What biaxial strain in the (0001) plane gives Mn3Ni3SbP2 (P-6) the density we want?

The aim is to find the biaxial strain in the (0001) plane that gives Mn3Ni3SbP2 (P-6) a density of 7.47 g/cm³, within 0.01 g/cm³. This is worked out with a series of calculations using MACE-MPA-0 in MACE. Results can be obtained for -1.2, 0, +1.2 and +2.4 % and nothing in between.

At −1.2 %, the first calculation comes out at 7.61 g/cm³.

Physics gives a clear hint here, since stretching a crystal usually lowers its density. As the value so far is too high, the next step is +1.2 %, which yields 7.47 g/cm³.

This is close enough to the target of 7.47 g/cm³, and the search stops.